The question is which strain along [110] under uniaxial stress brings the volume per atom of PdRh (P4/mmm) to 14.711 Å³, within 0.004 Å³. It is answered by MACE-MPA-0 calculations carried out with MACE 0.3.16. Runs are available at -3.6, -2.4, -1.2 and 0 % and at no intermediate or further settings.

Starting at 0 %, the calculated value is 14.747 Å³.
So far the result is too high. From physics, stretching a crystal usually gives it more volume. Accordingly, −1.2 % was run next, and it gave 14.711 Å³.
This meets the target within the tolerance. The search stops here, with two runs made in total.